One at a time, 10 crystals of four elements are calculated with PBEsol in VASP until one has a minimum direct gap of 1.498 eV, within 0.090 eV. Earlier calculations give the formation energy of each candidate:

| candidate | formation energy (eV/atom) |
|---|---|
| Cs2RbKS6 (Cm) | −0.86 |
| Li8TiSnO8 (Amm2) | −2.20 |
| ScGaSi2O7 (C2) | −2.84 |
| Bi2Sb2Te3S3 (Cm) | −0.19 |
| HfSi2GeO8 (I-4) | −2.60 |
| Y2MgSnO6 (P4/mmm) | −2.55 |
| YSc3Al2O9 (P3m1) | −3.19 |
| Si2SnCO8 (P-4m2) | −1.82 |
| Sc2GaAsN4 (Pm) | −0.89 |
| MgAl4CdO8 (F-43m) | −2.80 |

The choice is guided by earlier results for crystals of four elements: where the formation energy is higher, values of minimum direct gap are mostly lower.

For Y2MgSnO6, the first candidate, the minimum direct gap is 2.783 eV. The value is too high, so Si2SnCO8 is tried next for its higher formation energy of −1.82 eV/atom. It gives 3.202 eV. Moving to Si2SnCO8 took the result away from the target, so the formation energy is only a rough guide. The search goes on. Since the result lies above the target, the next candidate should have a higher formation energy. The choice is Bi2Sb2Te3S3 (−0.19 eV/atom), giving 0.532 eV. By a straight line through the last two points, the target lies at a formation energy near −0.78 eV/atom. The closest candidate left, Cs2RbKS6 at −0.86 eV/atom, yields 1.465 eV. This crystal is the one looked for, found after four runs.